This search seeks the share of Te replaced by Se for which the lattice parameter a of BiSbTe3 (single layer) equals 4.21 Å within 0.01 Å. All runs are PBEsol calculations in VASP. Only the settings 0, 33.3, 50, 83.3 and 100 % are available for calculation.

Run 1 is at 100 % and gives 4.05 Å.

At the starting setting, which lies at one end of the range, the value came out too low. All remaining candidates lie on one side of this setting. Of these, 50 % was run next. Its result is 4.17 Å.

A linear estimate from the last two runs places the target near 33 %. The run at 33.3 %, the nearest available setting, gives 4.21 Å.

This result matches the target of 4.21 Å within the tolerance. The search ends here, after three runs.